This memo sets out a search among 11 crystals that contain tin for a band gap of 1.8 eV within 0.1 eV, calculating one candidate at a time with BLYP in Quantum ESPRESSO 7.5. All structures were first relaxed at the PBE level. Each candidate's mean atomic mass is known in advance, as shown here.

| candidate | structure | mean atomic mass (u) |
|---|---|---|
| RbLaSn2O6 | P4/mmm | 56 |
| GeSnO4 | F-43m | 43 |
| Hf2Ni2Sn | P4/mbm | 119 |
| RbKLa2Sn4O12 | I4/mmm | 53 |
| CuAg2Sn | P3m1 | 99 |
| SnO2 | R32 | 50 |
| WSnO5 | Pmn2_1 | 55 |
| Hf4AlNi4Sn | P4/m | 109 |
| Si4Sn | R-3m | 46 |
| SnP | I4mm | 75 |
| TiSnPb2O6 | P4mm | 68 |

Among crystals that contain tin, a higher mean atomic mass has generally gone with a smaller band gap in earlier results, and the search is steered accordingly. The first calculation, for TiSnPb2O6, yields 1.2 eV. Next comes Si4Sn, chosen for its lower mean atomic mass of 46 u because the last result was too low, and it yields 0.3 eV. Contrary to the rule of thumb, Si4Sn took the value further from the target, which shows that more than the mean atomic mass is involved. Next comes GeSnO4, chosen for its lower mean atomic mass of 43 u because the last result was too low, and it yields 1.8 eV. The result lies within tolerance of the target of 1.8 eV, so the search closes with this crystal.